At which pressure does Sr2TiO4 (I4/mmm) reach a maximum zone-centre phonon frequency without LO shift of 712.9 cm⁻¹, within 9.0 cm⁻¹? Runs with rigid-ion Morse in LAMMPS answer this. Runs are possible only at 0, 5, 10 and 15 GPa.

The first calculation, at 0 GPa, returns 690.9 cm⁻¹. Too low on the first run, which already used an extreme setting. The search can only continue on the opposite side. 5 GPa gives 737.6 cm⁻¹. Result of the search: no setting fits. The neighbours 0 GPa and 5 GPa bracket 712.9 cm⁻¹, but both lie outside the tolerance. Closest is 0 GPa with 690.9 cm⁻¹. A straight line through both results crosses 712.9 cm⁻¹ at roughly 2.4 GPa.